Target: a mean nearest-neighbour distance of 2.075 Å ± 0.001 Å for Zn2NCl (P3m1). Parameter varied: biaxial strain in the (0001) plane. Method: SevenNet-0+D3(BJ), SevenNet. Calculations can be carried out at the following settings only: 0, +1, +2 and +3 %.

First setting: 0 %. Result: 2.061 Å. At this stage the result is too low, and stretching a crystal usually moves its atoms apart. Setting +1 % is therefore run next. It gives 2.068 Å. On a linear estimate the target lies at about +2.0 %. Of the settings available, +2 % is nearest. It gives 2.075 Å. This meets the target of 2.075 Å within the tolerance, and the search stops here.